At which share of Te replaced by Se does the density of CdTe (wurtzite) reach 5.420 g/cm³, within 0.008 g/cm³? Calculations with PET-OMat-S in UPET 0.3.1 answer the question. Calculations are available only at 0, 25, 50, 75 and 100 %.

At 75 %, the first calculation gives 5.375 g/cm³. This is below the target. One run does not show which way to go, so a second run is made at 100 %. It gives 5.315 g/cm³.

A straight line through the last two runs reaches the target at about 56 %. The nearest available setting is 50 %, which gives 5.425 g/cm³. The target is reached within the tolerance, and the search finishes here.